At which biaxial strain in the (001) plane does the density of Hf2CdAg (P4mm) reach 11.549 g/cm³, within 0.020 g/cm³? We answer this with PBE calculations in VASP. Our setup supports runs at -1.5, 0, +1.5 and +3 % only.

The search begins at 0 %, with a result of 11.490 g/cm³. The current result is too low, and stretching a crystal usually lowers its density. The next run therefore uses −1.5 % and yields 11.602 g/cm³. The search ends without a match. −1.5 % and 0 % are adjacent settings whose results enclose the target of 11.549 g/cm³, but neither lies within the tolerance. The best result comes from −1.5 %, which gives 11.602 g/cm³. Interpolating linearly, the target corresponds to about −0.8 %.